**Finding the pressure that gives YNbTe2Se2 (P-6m2) its target mean nearest-neighbour distance**

This memo tracks a search: for YNbTe2Se2 (P-6m2), what pressure brings the mean nearest-neighbour distance to 2.809 Å within 0.003 Å? Each run uses rev-vdW-DF2 in VASP. The settings available for runs are 0, 2, 4, 6 and 8 GPa, and only those.

At 6 GPa, the first result is 2.779 Å.

So far the result is too low. We know that pressure usually brings the atoms closer together, so that points to 4 GPa as the next setting. It gives 2.792 Å.

A linear estimate from the last two points puts the target near 1.4 GPa, so we run the closest setting, 2 GPa, and get 2.808 Å.

That result is within the tolerance, which wraps up the search after three runs.